## Finding a wanted formation energy among crystals that contain vanadium

Which of 10 crystals that contain vanadium has a formation energy of -2.4021 eV/atom, within 0.1000 eV/atom? To answer this, the formation energy is computed with PBE, using VASP 6.6.1, for one candidate at a time.

Values of the mean nearest-neighbour distance for the candidates are known from earlier calculations and are collected below.

| candidate | structure | mean nearest-neighbour distance (Å) |
|---|---|---|
| Zr3V | Fm-3m | 3.005 |
| V3Al3Bi2Sb | C2 | 2.783 |
| VCo2Ge | Heusler | 2.498 |
| VO2 | Pnma | 1.799 |
| MgV2SiO8 | Amm2 | 1.721 |
| Ba2VSnO6 | P4/mmm | 2.173 |
| VWN2 | P-6m2 | 2.127 |
| VBiN2F2 | Cmmm | 2.001 |
| LaVGe3 | P6_3/mmc | 2.670 |
| CsVAs2Te7 | C2 | 2.773 |

Earlier results for crystals that contain vanadium show that those with a larger mean nearest-neighbour distance mostly have a higher formation energy. This guides the choice of candidates.

Starting with CsVAs2Te7, the search obtains a formation energy of -0.1715 eV/atom. Because the last result is too high, the search moves to a crystal with a smaller mean nearest-neighbour distance, namely VO2 (1.799 Å). The result is -2.3996 eV/atom. That result is within the tolerance, so this is the crystal that was sought.